I went looking among 9 crystals that contain antimony for one with a formation energy of -0.46 eV/atom (tolerance 0.06 eV/atom), running VASP with PBE+U on one candidate after another.

I already had the mean atomic mass for all of them:

```
candidate           mean atomic mass (u)
Sr2FeSbO6 (C2/m)                    44.9
Mn2Sb2O7 (Fd-3m)                    42.3
LiNiSbO4 (Imma)                     35.9
K2Cr2Sb2O7 (C2/m)                   41.4
EuAg2Sn3Sb (Pnma)                  120.8
CaFe2Sb3O8 (Ama2)                   46.1
K3Fe2SbO6 (C2/m)                    37.2
GdCoSb (Pnma)                      112.6
Mn5Cr2SbO12 (C2/m)                  34.6
```

For crystals that contain antimony, previous results suggest that a higher mean atomic mass tends to mean a higher formation energy, and I picked candidates accordingly. I started with Mn5Cr2SbO12, whose formation energy came out at -1.98 eV/atom. That was too low. I tried GdCoSb next, with a mean atomic mass of 112.6 u, which is higher, and found -0.63 eV/atom. As the last result was too low, the search moved to a higher mean atomic mass and took EuAg2Sn3Sb (120.8 u), giving -0.22 eV/atom. I've now made three runs in total and found no crystal that fits. Given the rule I followed in choosing candidates, the results point to a mean atomic mass somewhere from 112.6 u to 120.8 u, yet no remaining candidate sits in that interval. GdCoSb came nearest, with -0.63 eV/atom.